**Finding the biaxial strain in the (0001) plane that gives Al3GaInP5 (R3m) a chosen mean nearest-neighbour distance**

At which biaxial strain in the (0001) plane does the mean nearest-neighbour distance of Al3GaInP5 (R3m) come to 2.3849 Å? The tolerance is 0.0006 Å. To answer this, I ran SCAN calculations in VASP. Results can be computed for 0, +1.2, +2.4 and +3.6 %, but not for any other setting.

The first run, at 0 %, gives 2.3775 Å.

So far the result is too low. Since stretching a crystal usually moves its atoms apart, the next setting should be +1.2 %. The run with +1.2 % gives 2.3815 Å.

The last two runs define a straight line. This line reaches the target at roughly +2.2 %. The run at the nearest setting, +2.4 %, gives 2.3852 Å.

This is within the tolerance. The search is complete.